Selection of a crystal with a given bulk modulus from crystals with the cubic perovskite structure

This page records a search among 9 crystals with the cubic perovskite structure for a bulk modulus of 42.91 GPa, within 7.00 GPa. Each candidate is calculated in turn with PBE in VASP. From earlier calculations, the following values of mean nearest-neighbour distance are available for the candidates:

| candidate | mean nearest-neighbour distance (Å) |
|---|---|
| LiPbI3 | 3.44 |
| CsMnF3 | 2.37 |
| SrTaO3 | 2.20 |
| RbMgF3 | 2.23 |
| BaTaO3 | 2.24 |
| YTiO3 | 2.10 |
| RbSnBr3 | 3.18 |
| NbPbO3 | 2.21 |
| TiGeO3 | 2.10 |

Earlier results for crystals with the cubic perovskite structure show that those with a larger mean nearest-neighbour distance mostly have a lower bulk modulus. This was used to guide the choice of candidates.

For SrTaO3, the first candidate, a bulk modulus of 183.62 GPa is calculated. Since the value is too high, a larger mean nearest-neighbour distance is looked for. RbSnBr3 (3.18 Å) is chosen and gives 19.31 GPa. The result is below the target. CsMnF3, whose mean nearest-neighbour distance is smaller (2.37 Å), is calculated next, and 59.95 GPa is obtained. Search outcome: no match. According to the guiding rule and the values computed so far, the wanted crystal should have a mean nearest-neighbour distance in the range 2.37 Å to 3.18 Å. No candidate left untested falls within this range. The closest value, 59.95 GPa, was given by CsMnF3.